# Finding a crystal with a set bulk modulus among crystals that contain nitrogen

Goal: find among 12 crystals that contain nitrogen a crystal whose bulk modulus is 129.6 GPa, within 6.0 GPa. Each candidate was calculated separately with PET-MAD-S 1.6 in UPET 0.3.1.

Values of volume per atom for all candidates were available from earlier calculations:

| candidate | volume per atom (Å³) |
|---|---|
| Hf3NbC2N2 (Cm) | 11.839 |
| ZrRu3N4 (C2/m) | 10.190 |
| ScInN2 (Pna2_1) | 14.988 |
| GaIn3As2N2 (Pmm2) | 20.042 |
| Ge3Sn3P2N6 (P-6) | 17.344 |
| ZrTiN (Pmn2_1) | 14.200 |
| HfTi2CN2 (P3m1) | 10.514 |
| ZrHf4CN4 (R3m) | 11.922 |
| Sc3GaIn2N6 (P2/m) | 11.416 |
| ZrHfNbN3 (P3m1) | 11.559 |
| ZrNbN2 (P-3m1) | 11.475 |
| CsLaCdN2 (Cmc2_1) | 21.281 |

Earlier results had shown that, for crystals that contain nitrogen, the volume per atom and bulk modulus mostly move in opposite directions, a larger volume per atom going with a lower bulk modulus. This informed the choice.

The first candidate was ZrHfNbN3, and its bulk modulus came out as 221.8 GPa. The value was above the target. We moved to a larger volume per atom and took Ge3Sn3P2N6 (17.344 Å³), which gave 88.7 GPa. The last two results, on a straight line, pointed to a volume per atom of about 15.566 Å³. Among those left, ScInN2 (14.988 Å³) was nearest. Its result was 133.1 GPa. So this was the crystal in question, found after three runs.